At which strain along [010] under uniaxial stress does the density of TiTa2Si6 (C222) reach 7.73 g/cm³, within 0.01 g/cm³? Calculations with PET-MAD-S 1.6 in UPET answer this. Runs are possible at -3, -2, -1 and 0 % and at no other setting.

The search begins with a run at 0 %, which gives 7.57 g/cm³.

The value so far is too low. Since stretching a crystal usually lowers its density, the next setting to try is -2 %, which gives 7.67 g/cm³.

The linear estimate from the last two runs is about -3.2 %. The closest setting we can use is -3 %, and there the result is 7.73 g/cm³.

The search is therefore complete after three runs, with the result within the tolerance.

The runs described so far are summarised in the following table, in the order they were made.

| strain (%) | density (g/cm³) |
|---|---|
| 0 | 7.57 |
| -2 | 7.67 |
| -3 | 7.73 |